We ask at which thickness of a film with (10-10) faces the electron affinity of ZnSe (wurtzite) reaches 3.831 eV, within 0.030 eV, and answer with PBEsol calculations in Quantum ESPRESSO 7.5. Here the calculation accepts only a few settings, namely 3.4, 6.9, 10.3 and 13.8 Å.

Our first setting is 13.8 Å. It gives 4.045 eV.

Our first choice is the setting at one end of the range, and the result is too high. Only one side is left to search. We continue with 10.3 Å, which gives 3.951 eV.

The last step goes the right way but not far enough, so we move on to 6.9 Å. It gives 3.821 eV.

This result meets the target within the tolerance, and the search ends.

We now collect the runs above in one table, keeping the order in which they ran.

```
thickness (Å)  electron affinity (eV)
13.8                            4.045
10.3                            3.951
6.9                             3.821
```